Tuning the gap between filled and empty levels of Mg5ZnO6 (C2/m) by share of Mg replaced by Au

Sought: the share of Mg replaced by Au at which Mg5ZnO6 (C2/m) has a gap between filled and empty levels of 0.027 eV, within 0.060 eV. Calculated with PBEsol in VASP. Calculations can be run at 0, 6.67, 10 and 20 % only.

Starting at 10 % gives 0.143 eV. Too high. With one run the direction is unknown, so a second run is made at 0 %: 3.511 eV. The last step went the wrong way. On the other side, 20 % gives 0.000 eV. The result is within the tolerance, and the search stops.